Finding a crystal with a chosen density of states near the Fermi level among crystals that contain titanium

Using GPAW with PBEsol, we calculate the density of states near the Fermi level of one candidate at a time until one of the 12 crystals that contain titanium comes within 0.03 states/eV per atom of 0.36 states/eV per atom.

Before starting, it helps to look at what is already known. The mean nearest-neighbour distance of each candidate has been calculated before and is given below.

```json
[
  {"candidate": "Ti2AgPt (P4/mmm)", "mean nearest-neighbour distance (Å)": 2.755},
  {"candidate": "TiCrAlC (P-3m1)", "mean nearest-neighbour distance (Å)": 2.176},
  {"candidate": "TiVSiGe (Pmm2)", "mean nearest-neighbour distance (Å)": 2.581},
  {"candidate": "TiTaC2 (R-3m)", "mean nearest-neighbour distance (Å)": 2.182},
  {"candidate": "La2TiMoN4 (P-6m2)", "mean nearest-neighbour distance (Å)": 2.240},
  {"candidate": "TiMo3N4 (P2/m)", "mean nearest-neighbour distance (Å)": 2.138},
  {"candidate": "TiCu (P4/nmm)", "mean nearest-neighbour distance (Å)": 2.569},
  {"candidate": "Ti2CuPd (Pmm2)", "mean nearest-neighbour distance (Å)": 2.667},
  {"candidate": "TiTaRe2 (Pmmm)", "mean nearest-neighbour distance (Å)": 2.683},
  {"candidate": "HfTiCrN3 (Imm2)", "mean nearest-neighbour distance (Å)": 2.092},
  {"candidate": "Hf2TiC2N (P3m1)", "mean nearest-neighbour distance (Å)": 2.222},
  {"candidate": "Ti2Mo3 (C2/m)", "mean nearest-neighbour distance (Å)": 2.669}
]
```

Earlier results for crystals that contain titanium show that those with a larger mean nearest-neighbour distance mostly have a higher density of states near the Fermi level. We use this to guide the choice.

1. The first candidate is TiCrAlC, and its density of states near the Fermi level comes out as 0.47 states/eV per atom.
2. The result is above the target, so the next candidate should have a smaller mean nearest-neighbour distance. We take HfTiCrN3, whose mean nearest-neighbour distance is 2.092 Å, and get 0.35 states/eV per atom.

That is within the tolerance, so this crystal is the one we wanted.